### Matching a target onset of strong absorption among crystals with the cubic perovskite structure that contain oxygen

Calculations with r2SCAN in VASP 6.6.1 were made for one candidate after another, to find among 13 crystals with the cubic perovskite structure that contain oxygen one with an onset of strong absorption of 3.263 eV within 0.100 eV.

Values of the minimum direct gap, taken from earlier calculations, were available for all candidates and are listed below.

```
candidate	minimum direct gap (eV)
ZrGeO3	2.1
LaYO3	2.5
HfPbO3	2.9
SrSiO3	4.4
YAlO3	4.0
HfGeO3	2.2
LaAlO3	4.1
PbZrO3	2.9
GeSiO3	2.8
GeSnO3	2.7
PbTiO3	1.9
TiGeO3	2.5
LaInO3	2.7
```

Since earlier results for crystals with the cubic perovskite structure that contain oxygen had mostly paired a larger minimum direct gap with a higher onset of strong absorption, this relation was used to pick the next candidate.

1. Calculation began with GeSiO3, whose onset of strong absorption came out at 3.787 eV.
2. The value lay above the target. LaYO3, with a smaller minimum direct gap of 2.5 eV, was calculated next and gave 3.147 eV.
3. The value lay below the target. GeSnO3, with a larger minimum direct gap of 2.7 eV, was calculated next and gave 3.262 eV.

This was the crystal that had been looked for, and the search ended.